Selection of a crystal by minimum direct gap from crystals of space group I-4m2

Calculations with LDA in VASP are made for one candidate at a time, to find which of 10 crystals of space group I-4m2 has a minimum direct gap of 0.696 eV within 0.090 eV. Structures relaxed previously with r2SCAN were used for these calculations. For every candidate, the mean atomic mass is already available, as listed below.

```
candidate   mean atomic mass (u)
Al3Ga2P5                      38
ScTaO4                        48
Al3Ga2Sb5                     83
Sc3Si2N3O4                    25
Al3Ga2As5                     60
Ga3As2P                       65
MgZn4O5                       37
Cd5Te4Se                     115
Sc2GeTe4                      96
NbVBi2O8                      57
```

Among crystals of space group I-4m2, a smaller minimum direct gap is mostly seen where the mean atomic mass is higher, according to earlier results. This guides the selection.

1. For NbVBi2O8, taken first, the minimum direct gap is found to be 2.640 eV.
2. The result exceeds the target, and a candidate with a higher mean atomic mass is therefore chosen, namely Cd5Te4Se (115 u). It yields 0.347 eV.
3. From a linear estimate through the last two results, the target corresponds to a mean atomic mass of about 106 u. The closest remaining candidate is Sc2GeTe4, with 96 u, which yields 0.150 eV.
4. With Sc2GeTe4, the search moves away from the target despite the rule of thumb, indicating that the mean atomic mass is not all that counts. Further candidates are considered. As the value is too low, Al3Ga2Sb5 is calculated next, its mean atomic mass being lower at 83 u. The result is 0.515 eV.
5. Too low a value is obtained, so the search moves to a lower mean atomic mass. For Ga3As2P, with 65 u, the result is 0.697 eV.

With 0.697 eV, Ga3As2P lies within the tolerance, and the search is completed after five runs.